This section follows a search for the strain along [11-20] under uniaxial stress that gives VSn2S6 (P-3m1) a mean nearest-neighbour distance of 2.5044 Å, within 0.0010 Å, the mean nearest-neighbour distance being calculated with PBE+D3(BJ) in VASP 6.6.1. At our disposal are runs at the settings -3, -2, -1 and 0 % and at no others, and it is within this set that the answer has to be found.

A first calculation at 0 % yields 2.5083 Å. It is known that stretching a crystal usually moves its atoms apart. With the current value too high, this fixes the side on which the search must continue, and the run with −2 % returned 2.4949 Å. Drawing a straight line through the last two points, one expects the target near −0.6 %. The run at −1 %, the nearest setting to this, yields 2.5015 Å. No available setting gives a result within the tolerance. The target 2.5044 Å falls between the results for the neighbouring settings −1 % and 0 %, yet both remain too far from it. Of these, −1 % comes closest, at 2.5015 Å. Interpolating linearly between them, the target would be reached near −0.6 %.